The question here is which pressure brings the density of Ge2SeS (R-3m) to 5.3 g/cm³, within 0.1 g/cm³. We answer it with PBE calculations in SIESTA 5.4.2. The possible settings are 0, 2, 4 and 6 GPa. Runs at other values are not an option.

The first run, at 4 GPa, gives 5.1 g/cm³. The value so far is too low. Since pressure raises the density, the next setting to try is 6 GPa, which gives 5.3 g/cm³. With this result inside the tolerance, the search is complete after two runs.